Target: a band gap of 0.383 eV within 0.060 eV, among 13 crystals that contain zinc. Each candidate is calculated in turn with PBE in CP2K. Crystal structures relaxed with r2SCAN before these calculations.

Mean atomic mass, already known, for each candidate:

| candidate | structure | mean atomic mass (u) |
|---|---|---|
| ZnHgS2 | P6_3mc | 83 |
| ZnSn2O3 | P-3m1 | 58 |
| MgZnGe2O6 | Cm | 33 |
| ZnCd5Te6 | C2/m | 116 |
| MgZn | Pmma | 45 |
| ZnAl2In2CdO8 | Imm2 | 42 |
| Zn2CdSe2S | P1 | 72 |
| SrZn2P2 | P-3m1 | 56 |
| Zn3Ag3Pb2 | Pmm2 | 117 |
| Zn2GeSnO6 | C2/m | 42 |
| TiZnPt2 | Heusler | 126 |
| Mg2ZnCdO4 | Pmm2 | 36 |
| Mg3Zn2Cd3Se8 | Pm | 73 |

In earlier results for crystals that contain zinc, mean atomic masses and band gaps mostly move in opposite directions: a higher mean atomic mass usually means a smaller band gap. This guides the choice.

Zn2GeSnO6 first. Its band gap comes out as 1.543 eV. The result is too high, which points to a higher mean atomic mass. The next candidate is therefore ZnHgS2, with a mean atomic mass of 83 u, and it gives 0.391 eV. Match found after two runs: this crystal meets 0.383 eV within tolerance.